Tuning the mean nearest-neighbour distance of Al3InN4 (Pm) by biaxial strain in the (001) plane

At which biaxial strain in the (001) plane does the mean nearest-neighbour distance of Al3InN4 (Pm) reach 1.946 Å, within 0.001 Å? I answer this question with calculations using PBE in VASP. Calculations are available only at the following settings: 0, +1.5, +3 and +4.5 %.

The first run, at 0 %, gives 1.926 Å. The search has so far produced a value that is too low. As stretching a crystal usually moves its atoms apart, the setting to try next is +1.5 %. Its result is 1.939 Å. A linear estimate from the last two results places the target near +2.3 %. I therefore ran at +3 %, the closest setting available, which gives 1.946 Å. At +3 % the result, 1.946 Å, meets the target. The search is therefore complete after three runs.